Which of 11 crystals of three elements has a longitudinal speed of sound of 7.731 km/s, within 0.100 km/s? We answer this by calculating one candidate at a time with revPBE+D3(BJ) in SIESTA. The following table gives the known mean atomic mass of the candidates.

\begin{tabular}{lr}
\hline
candidate & mean atomic mass (u) \\
\hline
H4NF (P6\_3mc) & 6 \\
ZnSnN2 (P3m1) & 53 \\
In4AsP3 (P-43m) & 78 \\
Mg3Se2S (I-4m2) & 44 \\
In4As3P (P-43m) & 89 \\
In4SbP3 (P-43m) & 84 \\
Zn3Se2S (I-4m2) & 64 \\
ZnGeN2 (P3m1) & 42 \\
ZnSiN2 (P3m1) & 30 \\
Rb2ICl (P4/mmm) & 83 \\
Cd3Se2S (I-4m2) & 88 \\
\hline
\end{tabular}

Earlier results for crystals of three elements show that those with a higher mean atomic mass mostly have a lower longitudinal speed of sound. This guides the choice of the next candidate.

Run 1: In4AsP3, which gives 4.538 km/s.

The value falls short of the target. A candidate with a lower mean atomic mass is ZnSiN2 (30 u), and its result is 7.784 km/s.

The search ends with ZnSiN2, whose value of 7.784 km/s meets the target of 7.731 km/s, after two runs.